The target here is a minimum direct gap of 1.01 eV for WSeS (Pm), accepted within 0.01 eV. Runs at different values of the biaxial strain in the (001) plane are calculated with PBE+D3(BJ) in the unnamed plane-wave code until one meets it. The set of settings for which runs can be carried out is fixed to -3.6, -2.4, -1.2 and 0 %.

At 0 %, the first calculation gives 1.16 eV.

The first run used the setting at one end of the available range, and its result was too high. Only settings on one side of it remain, so the next run uses -1.2 %, which gives 1.09 eV.

The last two results define a straight line that reaches the target at about -2.6 %. Since the closest setting available is -2.4 %, the next run uses it and gives 1.01 eV.

That is close enough to the target of 1.01 eV, and the search stops after three runs.